Which of 9 crystals of space group C2/m that contain selenium has a maximum atomic spin moment of 1.05 μB, within 0.10 μB? To answer this, candidates are calculated one after another using PBE in VASP.

The mean nearest-neighbour distance of each candidate is known from earlier calculations and is listed below.

| candidate | mean nearest-neighbour distance (Å) |
|---|---|
| NaCrSe2 | 2.6741 |
| KNaCo4Se4 | 2.5326 |
| FeCo2Se4 | 2.3884 |
| MnSbSe2I | 2.7005 |
| Mn2SeS | 2.5949 |
| VCrSe2 | 2.5762 |
| TiV2WSe8 | 2.5116 |
| Cr3Se4 | 2.5481 |
| TaVSe5 | 2.3780 |

In earlier work on crystals of space group C2/m that contain selenium, those with a larger mean nearest-neighbour distance were mostly found to have a larger maximum atomic spin moment. Candidates are picked with this in mind. First to be calculated is MnSbSe2I, with a maximum atomic spin moment of 4.32 μB. This is too high, so a crystal with a smaller mean nearest-neighbour distance comes next: FeCo2Se4, whose mean nearest-neighbour distance is 2.3884 Å. It gives 2.14 μB. With the value above the target, a candidate with a smaller mean nearest-neighbour distance is needed, and TaVSe5 (2.3780 Å) gives 0.99 μB. The result is within tolerance of the target, which identifies this as the crystal sought.